For ZrCuSi2 (P4/nmm), the mean nearest-neighbour distance depends on biaxial strain in the (001) plane. Which value gives 2.5158 Å, within 0.0020 Å? AM05 calculations in SIESTA decide. We may pick from -3, -2, -1 and 0 %. No other setting can be run.

Run one is at 0 %. It yields 2.5292 Å.

We know that stretching a crystal usually moves its atoms apart. The current value is too high. This points to -1 % as the next setting. The result is 2.5152 Å.

It meets the tolerance. In total the search took two runs.